### Finding a set elastic constant C11 among crystals of three elements

Aim: find which of 9 crystals of three elements has an elastic constant C11 of 152 GPa, within 10 GPa. The elastic constant C11 is calculated with PBE in VASP, one candidate at a time. For each candidate, earlier calculations provide the volume per atom. These values are listed below.

| candidate | volume per atom (Å³) |
|---|---|
| Al4AsP3 (R3m) | 21.50 |
| ZrWC (P3m1) | 14.50 |
| In4As3P (P-43m) | 28.79 |
| Na3NbSe4 (I-43m) | 26.37 |
| LiNbO3 (R3c) | 10.87 |
| FeCoNi (I4mm) | 11.19 |
| Sc3SnB (Pm-3m) | 20.19 |
| TlAu3O2 (P-3m1) | 22.55 |
| AlGa3P4 (P-4m2) | 20.85 |

Among crystals of three elements, a larger volume per atom mostly goes with a lower elastic constant C11, according to earlier results. We use this to choose the next candidate. The first candidate, FeCoNi, gives 303 GPa. The last result is too high, so the search moves to a larger volume per atom. AlGa3P4 (20.85 Å³) gives 154 GPa. It matches 152 GPa within the tolerance. The search ends with this crystal.